We look for a crystal with a volume per atom of 11.15 Å³, within 0.70 Å³. There are 13 crystals of space group R-3m to choose from. Each candidate is calculated on its own, with LDA in SIESTA 5.4.2.

For every candidate, the mean atomic mass is known in advance. Here it is.

| candidate | mean atomic mass (u) |
|---|---|
| Cu | 64 |
| TiNbC2 | 41 |
| RuMo | 99 |
| GeBi2Te4 | 143 |
| Ga2Te3 | 104 |
| ScAlN2 | 25 |
| NaBiS2 | 74 |
| MgZnTe2 | 86 |
| NaNbN2 | 36 |
| KYSe2 | 71 |
| Ba3P2O8 | 46 |
| Li4Mn3NiO8 | 24 |
| NiO | 37 |

Earlier results for crystals of space group R-3m show a pattern. Those with a higher mean atomic mass mostly have a larger volume per atom. This guides our choice. The search begins with GeBi2Te4, which gives 31.22 Å³. This is too high. So we pick a crystal with a lower mean atomic mass: Cu, with 64 u. It gives 10.82 Å³. So this crystal is the one we wanted. We stop.